One at a time, 11 point defects in crystals that contain aluminium are calculated with r2SCAN+D3(BJ)-ATM in the unnamed code until one has a maximum gap near the Fermi level of 5.9 eV, within 0.1 eV. The table lists the distance to the site's neighbours for each candidate, taken from earlier calculations.

| candidate | crystal structure | defect | mean distance to neighbours (Å) |
|---|---|---|---|
| LiZrAlPd | F-43m | Mg-doped, cell of 32 atoms | 2.792 |
| Al6InSb7 | R3m | Ga-doped, cell of 56 atoms | 2.636 |
| AlAgS2 | P3m1 | Sc-doped, cell of 36 atoms | 2.550 |
| ZnAl2O4 | spinel | Ag-doped, cell of 56 atoms | 2.088 |
| MgAlInSe4 | I-4 | Si-doped, cell of 56 atoms | 2.288 |
| Sr3Al2O6 | I4/mmm | S-doped, cell of 44 atoms | 2.209 |
| Al2GaAs2P | Cm | 25% Te | 2.689 |
| Al4SbAsP2 | R3m | Se-doped, cell of 32 atoms | 2.540 |
| YAlO3 | Pnma | Zn-doped, cell of 40 atoms | 2.007 |
| Al4Se3S | P3m1 | Ge-doped, cell of 32 atoms | 2.500 |
| Al2GaInAsP3 | Cm | Mg-doped, cell of 48 atoms | 2.493 |

For point defects in crystals that contain aluminium, earlier results link a larger distance to the site's neighbours with a smaller maximum gap near the Fermi level in most cases. That trend steers the choice of candidate. First candidate: Se-doped Al4SbAsP2. It gives 0.9 eV. Below the target, so the search moves to a smaller distance to the site's neighbours. Zn-doped YAlO3, with 2.007 Å, gives 5.9 eV. This is the crystal in question, and the search ends.